We search 9 crystals that contain gallium for one with a longitudinal speed of sound of 4.41 km/s. A deviation of up to 0.09 km/s is accepted. Each candidate is calculated in turn with MACE-MPA-0 in MACE.

We already have the mean nearest-neighbour distance of each candidate from earlier calculations. The values are as follows.

```json
[
  {"candidate": "Ga3In5Pt4", "structure": "P-43m", "mean nearest-neighbour distance (Å)": 2.720},
  {"candidate": "Ga3InSbAs2P", "structure": "Pmm2", "mean nearest-neighbour distance (Å)": 2.479},
  {"candidate": "Al2Ga2InAsP4", "structure": "Cm", "mean nearest-neighbour distance (Å)": 2.406},
  {"candidate": "GaIn5As5P", "structure": "Cm", "mean nearest-neighbour distance (Å)": 2.594},
  {"candidate": "ScAlGa2In4O12", "structure": "P1", "mean nearest-neighbour distance (Å)": 1.962},
  {"candidate": "Ga3CuP2S2", "structure": "P-4m2", "mean nearest-neighbour distance (Å)": 2.346},
  {"candidate": "GaAlP2", "structure": "P3m1", "mean nearest-neighbour distance (Å)": 2.385},
  {"candidate": "AlGaIn2Se6", "structure": "P-6m2", "mean nearest-neighbour distance (Å)": 2.597},
  {"candidate": "ScGa2In3Cu6O12", "structure": "P-31m", "mean nearest-neighbour distance (Å)": 1.927}
]
```

For crystals that contain gallium, earlier results link mean nearest-neighbour distance and longitudinal speed of sound. When the mean nearest-neighbour distance is larger, the longitudinal speed of sound is mostly lower. This guides the search.

1. We start with Ga3In5Pt4. The calculation gives 3.26 km/s.
2. The value lies below the target. So the next candidate should have a smaller mean nearest-neighbour distance. We take Al2Ga2InAsP4, whose mean nearest-neighbour distance is 2.406 Å. The result is 6.01 km/s.
3. A straight line through the last two results puts the target at a mean nearest-neighbour distance of about 2.589 Å. Among the remaining candidates, GaIn5As5P comes nearest, at 2.594 Å. It gives 4.12 km/s.
4. The value is too low. We therefore choose a crystal with a smaller mean nearest-neighbour distance. That crystal is Ga3InSbAs2P, with 2.479 Å. It gives 4.36 km/s.

This is within the tolerance of the target. This crystal is the one we were looking for.